Choosing among lithium vacancies by defect formation energy

Which crystal has a defect formation energy of 1.07 eV, within 0.06 eV? There are 12 lithium vacancies to choose from. We calculate the defect formation energy for one at a time, with PET-OMAD-S in UPET. We already know the outward shift of the neighbours of every candidate from earlier calculations. The values are as follows.

| candidate | crystal structure | defect | mean outward shift of neighbours (Å) |
|---|---|---|---|
| LiAsSe2 | C2/m | Li vacancy, cell of 31 atoms | 0.02 |
| LiMg2Pt | Heusler | Li vacancy, cell of 31 atoms | -0.10 |
| Li4Cd2SnPb | R-3m | Li vacancy (14-fold site), cell of 31 atoms | -0.05 |
| LiAu2 | CdI2 type | Li vacancy, +1.2% biaxial strain in the (0001) plane, cell of 26 atoms | -0.04 |
| LiB2C4 | Cmmm | Li vacancy, cell of 27 atoms | 0.00 |
| LiHg | CsCl type | Li vacancy, cell of 31 atoms | -0.08 |
| Li | R-3m | Li vacancy, +2% biaxial strain in the (111) plane, cell of 35 atoms | -0.04 |
| Li2In2Ag | R3m | Li vacancy (8-fold site), cell of 34 atoms | -0.26 |
| Li15Si4 | I-43d | Li vacancy (12-fold site), cell of 37 atoms | -0.06 |
| Li3GaIn | R3m | Li vacancy (next to 3 Ga, 4 In and 7 Li), cell of 34 atoms | -0.13 |
| LiAg2 | P2/m | Li vacancy, cell of 23 atoms | -0.02 |
| Li2GaRh | F-43m | Li vacancy (next to 4 Ga and 4 Li), cell of 31 atoms | -0.13 |

What do earlier results tell us? For lithium vacancies, the defect formation energy is mostly higher when the outward shift of the neighbours is larger. We pick candidates with this in mind.

We start with the Li vacancy in LiAu2. The result is 1.21 eV. The result lies above the target. So we turn to the Li vacancy in Li15Si4, which has a smaller outward shift of the neighbours of -0.06 Å. Its value is 1.35 eV. For the Li vacancy in Li15Si4 the value moved the wrong way. The rule of thumb fails here. The outward shift of the neighbours alone does not decide the result. We continue. We are too high. A crystal with a smaller outward shift of the neighbours should help. The Li vacancy in LiMg2Pt has -0.10 Å and gives 0.50 eV. By a linear estimate, the target needs an outward shift of the neighbours of about -0.07 Å. The nearest crystal left is the Li vacancy in LiHg, with -0.08 Å. Its value is 1.06 eV. This is the crystal sought. We found it after four runs.